The band gap across crystals of space group Cm and how to locate a target value

Using Quantum ESPRESSO with PBE, we calculate the band gap of one candidate at a time until one of the 16 crystals of space group Cm comes within 0.1 eV of 2.2 eV. The crystal structures were relaxed beforehand with a different method, PBEsol.

The table below lists the mean atomic mass of each candidate, which is already known.

```
candidate	mean atomic mass (u)
Si3Ge2C	40.25
ScAl2GaO6	26.46
Ge2Pb3C	129.81
YAl2Ga2InN6	40.10
Al4GaInN6	31.38
Ta3V3AsP5	77.12
Y2Sc3AlN6	35.31
GaInAsP	72.61
AlB3PN3	16.55
BaSrTi2O6	41.67
Hf2N2O	80.20
TaWMoSi6	69.92
TaInBiSbO8	62.88
Hg10TeSe8S	139.87
YSc2InO6	38.96
Cd4Pb4SeS7	98.86
```

For crystals of space group Cm, earlier results give a useful rule: the mean atomic mass and the band gap mostly move in opposite directions, so a higher mean atomic mass points to a smaller band gap. We let this guide the search. We start with YSc2InO6. Its band gap is 3.3 eV. The result is above the target, so the next candidate should have a higher mean atomic mass. We take TaWMoSi6, whose mean atomic mass is 69.92 u, and get 0.0 eV. The linear estimate gives a mean atomic mass of about 49.28 u. The nearest candidate left is BaSrTi2O6, whose mean atomic mass is 41.67 u, and its result is 2.1 eV. This crystal meets the target of 2.2 eV within the tolerance, so it is the one we were looking for. The search took three runs.